At which share of As replaced by P does the volume per atom of In2BAs3 (Imm2) reach 20.354 Å³, within 0.100 Å³? PBEsol calculations in the unnamed code answer this. Calculations are available only at the following settings: 0, 16.7, 50, 83.3 and 100 %.

Starting at 0 %, the value comes out as 22.440 Å³. A value that is too high at an extreme setting leaves one direction open. The search moves to 16.7 %, which gives 22.006 Å³.

A straight line through the two latest runs gives about 80 %. Rounded to the nearest setting, 83.3 %, the run yields 20.311 Å³. The result meets the target of 20.354 Å³ within the tolerance, so no further run is needed. The search took three runs.